The task is to find a crystal among 12 crystals that contain germanium whose maximum zone-centre phonon frequency without LO shift is 319.18 cm⁻¹. A deviation of 20.00 cm⁻¹ is allowed. We calculate one candidate after another with MACE-MPA-0 in MACE. We already have the mean atomic mass of each candidate. The table shows these values.

```
candidate	mean atomic mass (u)
Zr3Ge3N8 (R3)	43.12
Ta3CoPd2Ge3 (Amm2)	114.72
MgGeSbN (P3m1)	58.18
SiGe5 (P3m1)	65.21
EuAlGe (P-6m2)	83.86
Ni2SiGe (P2_1)	54.53
LaGaGe (I-4m2)	93.75
GePb5C4 (R3m)	115.67
ZrNbGe2O8 (P-4m2)	38.12
Li4Hf2SiGeO10 (P-4m2)	35.86
Ba2CdGeO5 (Pmm2)	59.97
ZrTiGe (I4/mmm)	70.57
```

Earlier data on crystals that contain germanium help here. In these, the maximum zone-centre phonon frequency without LO shift is mostly lower where the mean atomic mass is higher. This tells us which candidate to try.

ZrNbGe2O8 is calculated first. Its maximum zone-centre phonon frequency without LO shift is 680.27 cm⁻¹. This is too high. So we pick a crystal with a higher mean atomic mass: EuAlGe, with 83.86 u. It gives 329.73 cm⁻¹. The value agrees with 319.18 cm⁻¹ within the tolerance. So this crystal is the one we wanted.